Question: which of the 13 crystals that contain phosphorus has a density of 11.746 g/cm³, within 0.200 g/cm³? The density is calculated with PET-OMAD-S in UPET 0.3.1, one candidate at a time. Known in advance, the mean atomic mass of every candidate:

| candidate | structure | mean atomic mass (u) |
|---|---|---|
| CdRuAsP | R3m | 79.84 |
| AlGaAsP | Pmm2 | 50.65 |
| Al3BAs2P2 | P3m1 | 37.94 |
| In7As2P5 | R3m | 79.18 |
| AlInP2 | R3m | 50.94 |
| TaNb3As2P2 | Cm | 83.93 |
| Li2PbBiP | P4mm | 92.21 |
| AlIn2Sb2P | Imm2 | 88.52 |
| Cu3PSe4 | Pmn2_1 | 67.19 |
| Al2In3P4N | R3m | 53.63 |
| TaNb2VAs2P2 | Pmm2 | 78.69 |
| Ta6AsP5 | P-62m | 109.62 |
| AlIn5P6 | P31m | 65.58 |

Trend for crystals that contain phosphorus from earlier results: higher mean atomic mass, mostly higher density. The candidates are chosen accordingly.

1. The first candidate is AlGaAsP. Its density: 3.914 g/cm³.
2. Too low. Next candidate, higher in mean atomic mass: Ta6AsP5 (109.62 u), with 11.606 g/cm³.

This crystal is the one sought, and the search ends.